### Searching phosphorus-doped crystals for a target substitution energy

The question here is which of the 15 phosphorus-doped crystals comes to a substitution energy of 5.8 eV, to within 0.2 eV. Calculations are done one candidate at a time, with SevenNet-l3i5 in SevenNet.

The candidates and their changes in volume per atom, as obtained in earlier calculations, are as follows:

| candidate | crystal structure | defect | change in volume (%) |
|---|---|---|---|
| TiCrC2 | R-3m | P-doped, cell of 28 atoms | 3.139 |
| TaNbO5 | P2_1/m | P-doped, cell of 28 atoms | 3.521 |
| TiO2 | P3_121 | P-doped, cell of 27 atoms | 0.407 |
| ZnO | rock salt | P-doped, cell of 54 atoms | 2.331 |
| Si | diamond | P-doped, cell of 32 atoms | -0.038 |
| SiGe6Sn | P3m1 | P-doped, cell of 32 atoms | 0.059 |
| MgZn5O6 | P3m1 | P-doped, cell of 36 atoms | 2.839 |
| SrCaRu2O6 | Amm2 | P-doped, cell of 30 atoms | 3.879 |
| ZrHf2CN | R3m | P-doped, cell of 35 atoms | 2.458 |
| Ag2HgGeTe3S | Cm | P-doped, cell of 32 atoms | -0.302 |
| SiGeSn2 | P3m1 | P-doped, cell of 32 atoms | -0.154 |
| MgTi2O5 | Cmcm | P-doped, cell of 48 atoms | 2.202 |
| NaInSe2 | R-3m | P-doped, cell of 28 atoms | -0.353 |
| Mg3ZnO4 | P2_1/m | P-doped, cell of 32 atoms | 5.067 |
| ScZnGaO4 | R3m | P-doped, cell of 28 atoms | 3.933 |

Earlier work on phosphorus-doped crystals suggests that their changes in volume per atom and substitution energies mostly rise together, a larger change in volume per atom going with a higher substitution energy. That guided the selection here.

First candidate: P-doped NaInSe2, 1.5 eV. As the result falls short of the target, the next candidate has a larger change in volume per atom. P-doped MgZn5O6 (2.839 %) yields 4.0 eV. Too low. Moving to a larger change in volume per atom, the search takes P-doped ScZnGaO4, at 3.933 %, which returns 5.6 eV. The result lies within the tolerance, which makes this the crystal being looked for.